The volume per atom of Ir (fcc) depends on the pressure. We look for the pressure that gives 13.85 Å³, within 0.03 Å³. For this we run rSCAN calculations in GPAW 26.7.0. Only a fixed set of settings is available. These are 0, 5, 10 and 15 GPa.

We begin with 0 GPa. This gives 14.20 Å³. Our value is too high. It is known that pressure lowers the volume per atom. This points to 10 GPa as the next setting. With 10 GPa, the value is 13.84 Å³. This result matches 13.85 Å³ within the tolerance. So the search is complete. Interpolation gives a finer answer. Exactly 13.85 Å³ would need about 9.72 GPa.